Using PBE in Quantum ESPRESSO 7.5, I searched for the pressure at which HfO2 (P4_2/nmc) has a lattice parameter a of 3.550 Å, within 0.004 Å. The available runs are at 0, 5, 10, 15 and 20 GPa, and computing at any other setting was not possible.

First try: 10 GPa, which gives 3.557 Å.

The value so far is too high. Since pressure usually shortens the lattice parameters, the next setting to try is 15 GPa, which gave 3.537 Å. No setting hits the target. The target of 3.550 Å lies between the results for 10 GPa and 15 GPa, two neighbouring settings, but neither is within tolerance. The closest is 10 GPa at 3.557 Å, and a straight line between the two results reaches the target at about 11.8 GPa.